**Locating the thickness of a film with (110) faces at which GaP (zinc blende) attains a given mean nearest-neighbour distance**

The task is to find the thickness of a film with (110) faces that brings the mean nearest-neighbour distance of GaP (zinc blende) to 2.3320 Å within 0.0020 Å. To this end, calculations were performed with PBEsol in Quantum ESPRESSO. Only the settings 3.9, 7.7, 11.6 and 15.4 Å are open to calculation in the present work.

The initial run was made at 3.9 Å and produced 2.2833 Å.

The starting setting was the most extreme one available. Its value fell short of the target. Settings on the far side do not exist, so the search moved the other way. With 7.7 Å, the value is 2.3309 Å. The tolerance is met, and the search is accordingly closed.